Target: a density of 4.754 g/cm³ for GaAlN2 (P-4m2), within 0.009 g/cm³. The setting varied is biaxial strain in the (001) plane, and each run uses r2SCAN+D3(BJ) in the unnamed plane-wave code. Calculations are restricted to -2, -1, 0, +1 and +2 %, with no values in between.

The first run, at 0 %, gives 4.797 g/cm³. Current value: too high. As stretching a crystal usually lowers its density, the search turns to +2 %, which returns 4.718 g/cm³. The straight line through the two most recent runs meets the target at about +1.1 %. At +1 %, the nearest setting, the result is 4.756 g/cm³. That meets the target of 4.754 g/cm³ within the tolerance, and the search stops after three runs.

All runs described above are listed below in the order in which they were carried out.

| strain (%) | density (g/cm³) |
|---|---|
| 0 | 4.797 |
| 2 | 4.718 |
| 1 | 4.756 |